This part looks for the biaxial strain in the (111) plane that gives BeO (zinc blende) a minimum direct gap of 7.62 eV, within 0.03 eV. All runs use PBE in Quantum ESPRESSO. The settings we can compute are limited to -1.6, -0.8, 0, +0.8 and +1.6 %.

We start at 0 %, which gives 7.41 eV. The result is too low, and with just one run the direction is unclear. We therefore try +1.6 %, which gives 7.05 eV.

Following a straight line through the last two runs, the target falls at about -0.93 %. So the next run is at -0.8 %, the nearest available setting, giving 7.52 eV. A linear estimate based on the last two runs gives about -1.31 %. The closest available choice is -1.6 %, which yields 7.63 eV. That is within the tolerance, so the search stops here.